### Minimum direct gap among crystals that contain silicon

Which of 13 crystals that contain silicon has a minimum direct gap of 2.731 eV, within 0.200 eV? The minimum direct gap is calculated with PW91 in Quantum ESPRESSO, one candidate at a time. All calculations used structures relaxed beforehand with PBE. The mean atomic mass of each candidate is known in advance:

| candidate | mean atomic mass (u) |
|---|---|
| Si2Ge3SnN8 (Pm) | 36 |
| Si3Pb2C5 (P3m1) | 56 |
| ZrHfSi2O8 (I-4) | 38 |
| Si5Ge (P3m1) | 36 |
| MgZnSi2N4 (Pc) | 25 |
| SiGe (Pmma) | 50 |
| SiC (P3m1) | 20 |
| MgSiN2 (I-42d) | 20 |
| Si5Ge (P2/m) | 36 |
| Si4SnC5 (R3m) | 29 |
| SiO2 (P4_12_12) | 20 |
| Si3Ge2C5 (P3m1) | 29 |
| SiO2 (P6_222) | 20 |

Within crystals that contain silicon, earlier results link a higher mean atomic mass to a smaller minimum direct gap in most cases. Candidates are chosen with this in mind.

First, SiGe is calculated. Its minimum direct gap is 0.468 eV. To bring the value up, Si2Ge3SnN8 is chosen for its lower mean atomic mass of 36 u. It yields 2.005 eV. Below target, so the search moves to Si4SnC5, with a lower mean atomic mass (29 u), and obtains 2.639 eV. This is the crystal the search was looking for.